r2SCAN calculations in VASP, one candidate at a time, are used to find which of 12 crystals that contain nitrogen reaches a minimum direct gap of 1.054 eV within 0.100 eV.

The mean nearest-neighbour distance of each candidate is known from earlier calculations, as listed below.

| candidate | structure | mean nearest-neighbour distance (Å) |
|---|---|---|
| Sc3Al2InN6 | Pmm2 | 2.1309 |
| ScAl3Ga4N8 | Pm | 1.9210 |
| ScB3N4 | Cm | 1.5505 |
| ScAl2N3 | I-4m2 | 1.9419 |
| Ta3NbN4 | C2 | 2.2157 |
| Sr6BiAsN2 | Fm-3m | 2.7965 |
| MgSiN2 | R-3m | 1.9811 |
| AlGaIn2N4 | Cm | 1.9647 |
| Sr2H3NO6 | P-62m | 1.3408 |
| ScAl2N3 | Immm | 2.0404 |
| NaNO2 | Imm2 | 1.5555 |
| ScAlIn2N4 | Cmmm | 2.1884 |

The choice is guided by earlier results for crystals that contain nitrogen: those with a larger mean nearest-neighbour distance mostly have a smaller minimum direct gap. The calculation begins with Sr2H3NO6 and yields 3.680 eV. Too high. A larger mean nearest-neighbour distance is needed, so AlGaIn2N4 (mean nearest-neighbour distance 1.9647 Å) is calculated, giving 1.121 eV. The search stops here: this is the crystal sought.